# Determination of the pressure at which Sr3Nb2S7 (C2/m) attains a specified change in volume per atom

The aim is to find the pressure at which Sr3Nb2S7 (C2/m) has a change in volume per atom of -2.5 %, to within 0.1 %. Calculations were performed with PBEsol using the unnamed code. The search is restricted to the computed settings, namely 0.5, 1, 1.5 and 2 GPa.

At 0.5 GPa, the initial calculation yields -0.6 %. A value that is too high at the outermost setting leaves only one direction open. This was the outcome of the first run, and the search continued with 1 GPa, which gave -1.2 %. On a straight line through the last two results, the target lies at approximately 2.08 GPa. At 2 GPa, the closest available setting, the value is -2.4 %. As the result falls within the tolerance, the search is complete.